Aim of this series: the biaxial strain in the (001) plane giving TaNb4N5 (Amm2) an in-plane stress of 11.00 GPa within 1.00 GPa, found from runs with PBEsol in VASP. We could run the calculations at -1.6, -0.8, +0.8 and +1.6 %, and at no other settings.

Run 1 was made at -0.8 % and gave -6.00 GPa. Since the value was too low and more stretching needs more tensile stress, the setting was moved to +1.6 %. That run gave 11.36 GPa. This result was close enough to the target of 11.00 GPa, within the tolerance, and the search was finished. An interpolation between the runs put the exact value of 11.00 GPa at about +1.550 %.